This page tracks a search for the pressure that brings the maximum zone-centre phonon frequency without LO shift of Al4SbAsP2 (Pmm2) to 400 cm⁻¹ within 2 cm⁻¹, with each run done in VASP 6.6.1 at the PBE level. Runs are only possible at the following settings: 0, 1.5, 3 and 6 GPa.

Starting from 0 GPa, the result is 388 cm⁻¹.

The first run used the setting at the very end of the range, and its result came out too low. That leaves only the settings on one side of it, so the next run used 1.5 GPa, which gave 400 cm⁻¹. This meets the tolerance, and the search is finished.